### Picking a crystal with a given band gap from films that contain zinc

The question here is which of 12 films that contain zinc has a band gap of 0.6 eV, within 0.1 eV. We calculate the band gap for one candidate at a time with LDA in VASP 6.6.1. Here is the mean nearest-neighbour distance of each candidate, taken from earlier calculations.

| candidate | crystal structure | film | mean nearest-neighbour distance (Å) |
|---|---|---|---|
| ZnSnSb2(110) | I-42d | 4.4 Å | 2.626 |
| Mg3ZnO4(11-20) | P3m1 | 4.8 Å | 1.888 |
| Zn5TeSe4(11-20) | R3m | 4.0 Å | 2.364 |
| Zn2CdTe3(11-20) | P3m1 | 6.5 Å | 2.596 |
| CaZn2Sb2(11-20) | P-3m1 | 8.7 Å | 2.713 |
| ZnGaNiBi(11-20) | P3m1 | 6.1 Å | 2.424 |
| MgZn4S5(11-20) | R3m | 7.6 Å | 2.260 |
| Li3Mg2Zn5(001) | – | 7 Å, Mg at the surface | 2.573 |
| MgZnO2(11-20) | R-3m | 8.9 Å | 2.018 |
| ZnSe(110) | zinc blende | 9.8 Å | 2.379 |
| Li3Zn2SbO6(010) | C2/m | 13.4 Å | 1.999 |
| Li3Zn5Cd2(001) | – | 7 Å, Cd at the surface | 2.593 |

For films that contain zinc, earlier results suggest that the mean nearest-neighbour distance and the band gap tend to move in opposite directions: a larger mean nearest-neighbour distance mostly means a smaller band gap. That guides which candidate to try.

The first candidate, Zn2CdTe3(11-20), gives 1.4 eV. That is too high. The next candidate, CaZn2Sb2(11-20), has a larger mean nearest-neighbour distance (2.713 Å) and gives 0.6 eV. This is close enough to the target of 0.6 eV, so the search ends with this crystal after two runs.